**Looking through crystals of three elements for the minimum direct gap we are after**

Among 13 crystals of three elements, which one has a minimum direct gap close to 3.4 eV? We accept anything within 0.1 eV. Each run is a PBE calculation in VASP. First, the known values. Earlier calculations give each candidate's mean nearest-neighbour distance, as listed here.

\begin{tabular}{lrr}
\hline
candidate & structure & mean nearest-neighbour distance (Å) \\
\hline
HfSi3O8 & Cmmm & 1.8250 \\
AlGa2Sb3 & Imm2 & 2.6906 \\
Y2ZnSe4 & spinel & 2.6258 \\
Al4SbAs3 & Amm2 & 2.5099 \\
Rb2PtI6 & Fm-3m & 3.0138 \\
Ca2HN & P-3m1 & 2.4770 \\
WPb2O5 & Pnma & 2.0579 \\
Mg7Te5Se2 & R3m & 2.7175 \\
Cs3As5O9 & P31m & 1.9970 \\
Rb2Pd3Se4 & Fddd & 2.7648 \\
YBO3 & R-3c & 1.8635 \\
HfTiS4 & P2\_1/m & 2.4893 \\
SrTiN2 & P4/nmm & 2.0902 \\
\hline
\end{tabular}

For crystals of three elements, a larger mean nearest-neighbour distance mostly goes with a smaller minimum direct gap. That is what earlier results show. So it guides which candidate we pick. The search begins with SrTiN2. Its minimum direct gap is 0.8 eV. Too low. We move to HfSi3O8, whose mean nearest-neighbour distance is smaller at 1.8250 Å. That gives 3.4 eV. That is close enough to the target. This crystal is the one, and it took two runs to find.